This search goes through 17 crystals of space group P3m1 that contain sulfur looking for a maximum zone-centre phonon frequency without LO shift of 324.4 cm⁻¹, within 4.0 cm⁻¹. We run r2SCAN in the unnamed plane-wave code on one candidate at a time. For each candidate, the volume per atom is known from calculations done before. The values are:

```
candidate     volume per atom (Å³)
Hg6SeS5                     26.630
Hg4Te2SeS                   31.570
Cd3HgS4                     25.562
Zn2Cd2TeSe2S                26.285
Zn4TeSe2S                   23.344
AgGaS2                      18.882
Zn3Se2S                     21.680
Cd4Te2SeS                   31.021
Zn2Cd2TeS3                  24.536
Zn7CdS8                     20.238
Zn2Hg2TeS3                  24.742
Mg3TeSeS                    27.339
Zn6SeS5                     20.097
Mg3SeS2                     23.848
BeCd5Se3S3                  25.131
Cd6SeS5                     25.952
Zn8Se3S5                    20.733
```

For crystals of space group P3m1 that contain sulfur, past results suggest that a lower maximum zone-centre phonon frequency without LO shift usually comes with a larger volume per atom. We pick candidates with that in mind.

Our first calculation, for Hg6SeS5, gives 279.0 cm⁻¹.

The result is below the target, so the next pick has a smaller volume per atom. That is Zn2Cd2TeS3, with 24.536 Å³, and it gives 323.1 cm⁻¹.

So this is the crystal we were looking for, and the search ends after two runs.